### Selection of a crystal with a target maximum zone-centre phonon frequency without LO shift from crystals that contain lithium

To find which of 16 crystals that contain lithium has a maximum zone-centre phonon frequency without LO shift of 895.5 cm⁻¹ within 20.0 cm⁻¹, calculations with SevenNet-l3i5 in SevenNet were carried out candidate by candidate.

The following table gives the mean nearest-neighbour distance of the candidates, taken from earlier calculations.

```json
[
  {"candidate": "Li2La (cubic Laves)", "mean nearest-neighbour distance (Å)": 3.205},
  {"candidate": "CaLi2ZrS4 (Pc)", "mean nearest-neighbour distance (Å)": 2.576},
  {"candidate": "LiSbTeSe (P3m1)", "mean nearest-neighbour distance (Å)": 2.887},
  {"candidate": "LiAuB2C2 (P-3m1)", "mean nearest-neighbour distance (Å)": 1.885},
  {"candidate": "Li3VTe3S (R3m)", "mean nearest-neighbour distance (Å)": 2.378},
  {"candidate": "Li2TaNbS6 (R3)", "mean nearest-neighbour distance (Å)": 2.389},
  {"candidate": "Li3Bi2PS6 (P-3m1)", "mean nearest-neighbour distance (Å)": 2.662},
  {"candidate": "Na2LiAsO4 (P-6m2)", "mean nearest-neighbour distance (Å)": 1.973},
  {"candidate": "Li2TaSbO6 (P4/m)", "mean nearest-neighbour distance (Å)": 2.065},
  {"candidate": "Li2ScInO4 (I-4m2)", "mean nearest-neighbour distance (Å)": 2.146},
  {"candidate": "LiAl2AgO4 (P-6m2)", "mean nearest-neighbour distance (Å)": 1.897},
  {"candidate": "LiGa2Pd (Heusler)", "mean nearest-neighbour distance (Å)": 2.683},
  {"candidate": "Li2GaPd (F-43m)", "mean nearest-neighbour distance (Å)": 2.648},
  {"candidate": "LiZn (Fd-3m)", "mean nearest-neighbour distance (Å)": 2.672},
  {"candidate": "LiTlIr2 (P6_3/mmc)", "mean nearest-neighbour distance (Å)": 2.617},
  {"candidate": "LiBSe2 (P3m1)", "mean nearest-neighbour distance (Å)": 2.151}
]
```

In the search, use was made of the tendency, seen in earlier results for crystals that contain lithium, of a larger mean nearest-neighbour distance to go mostly with a lower maximum zone-centre phonon frequency without LO shift.

First, Li3Bi2PS6 was calculated, yielding a maximum zone-centre phonon frequency without LO shift of 424.7 cm⁻¹.

As the value fell short of the target, Na2LiAsO4, whose mean nearest-neighbour distance is smaller at 1.973 Å, was calculated next and gave 884.1 cm⁻¹.

This crystal is thus the one that was looked for, and no further candidates were calculated.